### Searching crystals that contain iron for a chosen Debye temperature

Using SevenNet-0 in SevenNet, we will calculate the Debye temperature of 16 crystals that contain iron one by one until we find one at 273.2 K, allowing a deviation of 8.0 K. We already know the mean atomic mass of all candidates. It is listed below.

```
candidate               mean atomic mass (u)
NaFe4BiO8 (R3m)                         41.7
MnFeNiPd (P4mm)                         69.0
FeSb3 (Im-3)                           105.3
VFeCoNi (Pmmm)                          56.1
FeCoPt2 (Pmmm)                         126.2
FeNi2 (I4/mmm)                          57.7
FeCoPd2 (Pmmm)                          81.9
MnFeCo2Pt4 (Pmm2)                      126.1
V4FeS8 (F-43m)                          39.7
Fe5Ni3 (C222)                           56.9
Ti2FeCoSb2 (R3m)                        75.7
Ba4TiTa2FeO12 (I4/mmm)                  60.3
FeAuSe2 (R3m)                          102.7
Fe2Ru (Fmmm)                            70.9
ScFeSb2O6 (R3m)                         44.0
Fe3Co2Pt (P4/mmm)                       80.1
```

Among crystals that contain iron, those with a higher mean atomic mass have mostly shown a lower Debye temperature in earlier results. That rule guides the choice here.

First on the list is Fe5Ni3, which gives a Debye temperature of 330.9 K.

The value lies above the target. A crystal with a higher mean atomic mass is therefore next: Fe3Co2Pt, whose mean atomic mass is 80.1 u. It gives 332.4 K.

The result for Fe3Co2Pt moved away from the target, against the rule of thumb. So mean atomic mass is not all that counts, and the search continues. Because the result is too high, we choose FeSb3, whose mean atomic mass of 105.3 u is higher. Its result is 191.8 K.

Next, we draw a straight line through the last two results. It meets the target near a mean atomic mass of 90.7 u, so we take FeCoPd2, the closest remaining candidate at 81.9 u, and get 277.4 K.

This is the crystal we were looking for, so the search is finished.